## Adjusting the static permittivity of SiO2 (rutile) by varying the biaxial strain in the (110) plane

We look for the biaxial strain in the (110) plane that brings the static permittivity of SiO2 (rutile) to 16.45 within 0.30, calculating with PBEsol in VASP. We can perform runs at 0, +1.5, +3 and +4.5 %, but at no other settings.

Starting at 0 %, the result is 10.60. At the outer end of the range, the first run fell short of the target. This leaves one direction open, and the protocol continues with +1.5 %. The value obtained there is 11.44. The value moved toward the target but did not reach it. Going further, to +3 %, gives 13.00. Since the last step fell short, the search continues in the same direction to +4.5 %, which gives 16.28. With this the target of 16.45 is met within the tolerance, and the search is complete.

For reference, every run from the steps above is collected here in the order it was made.

```json
[
  {"strain (%)": 0, "static relative permittivity": 10.60},
  {"strain (%)": 1.5, "static relative permittivity": 11.44},
  {"strain (%)": 3, "static relative permittivity": 13.00},
  {"strain (%)": 4.5, "static relative permittivity": 16.28}
]
```